This entry records the search for the biaxial strain in the (100) plane at which the volume per atom of TaO2F (P4_2/mmc) reaches 14.314 Å³, within 0.030 Å³. Each run is a PET-MAD-S 1.6 calculation performed in UPET 0.3.1. Calculations are available only at the following settings: -2.4, -1.6, -0.8 and 0 %.

The search begins at 0 %, where the result is 14.969 Å³.
So far the result is too high. It is known that stretching a crystal usually gives it more volume. The search therefore moves to -0.8 %, which yields 14.742 Å³.
The straight line defined by the last two runs meets the target at approximately -2.31 %. The next run is therefore made at -2.4 %, the nearest available setting, giving 14.296 Å³.
This is close enough to the target of 14.314 Å³ to satisfy the tolerance. The search therefore ends, having required three runs.